# Candidates among crystals that contain beryllium for a wanted density

Here is how I searched 11 crystals that contain beryllium for a density of 5.10 g/cm³, within 0.10 g/cm³. The runs used PBE in VASP, one candidate at a time. Each candidate's mean atomic mass was already available:

```
candidate         mean atomic mass (u)
Be3TeF4 (P1)                        29
NaBe4 (P-3m1)                       12
Li4BeP2 (P6/mmm)                    14
TaBe3Al (Pm-3m)                     47
LaBe2 (Pmmn)                        52
BeCd3Te4 (P-43m)                   107
Be2CdTe3 (Imm2)                     86
Be4TeSe3 (Im-3m)                    50
Be6S (P-31m)                        12
DyBe2F2 (P-6m2)                     44
Mg3BeTe4 (P-43m)                    74
```

Earlier results for crystals that contain beryllium show that those with a higher mean atomic mass mostly have a higher density. I used that to pick the next candidate.

I started with Be3TeF4, which gave 2.72 g/cm³.

That falls short. A crystal with a higher mean atomic mass should help, so I ran Mg3BeTe4, whose mean atomic mass is 74 u. It gave 3.93 g/cm³.

That is too low, so I picked a crystal with a higher mean atomic mass: BeCd3Te4, at 107 u. It gave 5.50 g/cm³.

The result was above the target. So I went to a lower mean atomic mass and chose Be2CdTe3 (86 u). That gave 5.35 g/cm³.

I stopped the search after four runs. We were aiming at 5.10 g/cm³, and the crystal did not turn up. From the results and the search rule, its mean atomic mass should be between 74 u and 86 u. There is no untried candidate in that range. The nearest result was for Be2CdTe3, at 5.35 g/cm³.